# Which of the films that contain tin has the wanted density of states near the Fermi level

The target is a density of states near the Fermi level of 0.512 states/eV per atom, with a tolerance of 0.010 states/eV per atom, among 10 films that contain tin. Each candidate is calculated separately with PBE in Quantum ESPRESSO 7.5. Here is the mean nearest-neighbour distance of each candidate, taken from earlier calculations:

| candidate | crystal structure | film | mean nearest-neighbour distance (Å) |
|---|---|---|---|
| CuAuSnBi(11-20) | P3m1 | 8.9 Å | 2.6983 |
| PdPtSn8(100) | C222 | 9.8 Å | 2.7309 |
| Sn2Pb3(0001) | – | 15 Å, Sn at the surface | 3.3885 |
| Cu4SnSb(001) | – | 12 Å, Sn at the surface | 2.6145 |
| SnGeSiC(11-20) | P3m1 | 5.6 Å | 2.0590 |
| Si3Sn3Se2O10(010) | – | 10 Å, Se at the surface | 1.9140 |
| SnBi(100) | I-4m2 | 18.6 Å | 3.1550 |
| GeSn(010) | Fmmm | 5.5 Å | 2.6861 |
| MnNi2Sn(110) | Heusler | 6.4 Å | 2.5524 |
| In4Sn(010) | C2/m | 7.1 Å | 3.2312 |

In earlier results for films that contain tin, the mean nearest-neighbour distance and the density of states near the Fermi level mostly rise together. A larger mean nearest-neighbour distance therefore points to a higher density of states near the Fermi level, and that guides the choice.

1. The first candidate is CuAuSnBi(11-20), with a density of states near the Fermi level of 0.444 states/eV per atom.
2. The last result lies below the target. Going to a larger mean nearest-neighbour distance, the choice is PdPtSn8(100) with 2.7309 Å, giving 0.406 states/eV per atom.
3. PdPtSn8(100) broke the rule of thumb and moved the result away from the target, so more than the mean nearest-neighbour distance is involved. The search continues. To bring the value up, the next candidate has a larger mean nearest-neighbour distance: SnBi(100) (3.1550 Å). The result is 0.506 states/eV per atom.

That result is within the tolerance of the target, so this is the crystal the search was after.